This record addresses the following question: which of 13 crystals of 5 elements has a density of 6.2 g/cm³, within 0.1 g/cm³? The density is calculated for one candidate at a time with SevenNet-l3i5 in SevenNet. The following table gives the known mean atomic mass for all candidates.

```
candidate             mean atomic mass (u)
Mg2Sc2AlGaO8 (Pm)                       26
SrZrTiPbO6 (Pm)                         53
CaZrNbPbO6 (F-43m)                      53
Na2Ca6BiSbO12 (R-3)                     37
KZnCO3F (P-6m2)                         26
ZrHfCo2Ni2Si4 (C2/m)                    62
Ga4In4SbAs6P (Pm)                       84
CsSrNbWO6 (F-43m)                       59
ZrHfTiNbO8 (P2)                         45
Ba3ZrSnPbO9 (Amm2)                      65
Sr4MgCdSi4O14 (P-4)                     34
ScZn2GaIn2O8 (Pm)                       43
SrCaScReO6 (F-43m)                      45
```

Among crystals of 5 elements, a higher mean atomic mass has mostly gone with a higher density in earlier results, and the search uses this as a guide.

For Sr4MgCdSi4O14, the first crystal calculated, the density is 3.8 g/cm³.

Since the result is below target, Ba3ZrSnPbO9 is chosen for its higher mean atomic mass of 65 u. It gives 6.9 g/cm³.

A straight line through the last two results puts the target at a mean atomic mass of about 58 u. Of the remaining candidates, CsSrNbWO6 comes nearest (59 u) and gives 7.0 g/cm³.

Against the guiding tendency, the value for CsSrNbWO6 is further from the target. The search continues, taking this into account, since the mean atomic mass is not decisive on its own. As the result exceeds the target, the next candidate should have a lower mean atomic mass. SrZrTiPbO6, with 53 u, yields 6.3 g/cm³.

With this result the target of 6.2 g/cm³ is met within the tolerance, and this crystal is therefore the answer.